Matching a desired maximum zone-centre phonon frequency without LO shift within a set of crystals of two elements

Among 11 crystals of two elements, one with a maximum zone-centre phonon frequency without LO shift of 408.0 cm⁻¹ (tolerance 30.0 cm⁻¹) is sought. Candidates are calculated one after the other with vdW-DF-cx in VASP. Earlier calculations provide the volume per atom for every candidate, as summarised below.

```
candidate   structure  volume per atom (Å³)
TaN           WC type                10.728
AlNi        CsCl type                11.822
NbN           WC type                10.713
Ti3Au      Cu3Au type                16.282
AlFe        CsCl type                11.619
ZrS2        CdI2 type                22.028
MnB2           P6/mmm                 7.454
InSe        rock salt                24.853
GaRu        CsCl type                13.421
BN           P6_3/mmc                 8.822
SiO2        CdI2 type                 9.672
```

Earlier results for crystals of two elements show that those with a larger volume per atom mostly have a lower maximum zone-centre phonon frequency without LO shift. This guides the choice of the next candidate. We start with AlNi, which gives 299.9 cm⁻¹. Since the value is too low, the next candidate is SiO2, with a smaller volume per atom of 9.672 Å³. Its result is 834.1 cm⁻¹. Following a straight line through the last two results, the target should lie near a volume per atom of 11.387 Å³. The closest remaining candidate, AlFe at 11.619 Å³, gives 356.6 cm⁻¹. A straight line through the last two results places the target at a volume per atom of about 11.409 Å³. The closest remaining candidate is TaN (10.728 Å³), which gives 557.1 cm⁻¹. The search was stopped after four runs. Its rule, together with the values obtained, points to a volume per atom somewhere between 10.728 Å³ and 11.619 Å³, and no untried candidate lies there. The closest result was the one for AlFe, which gave 356.6 cm⁻¹.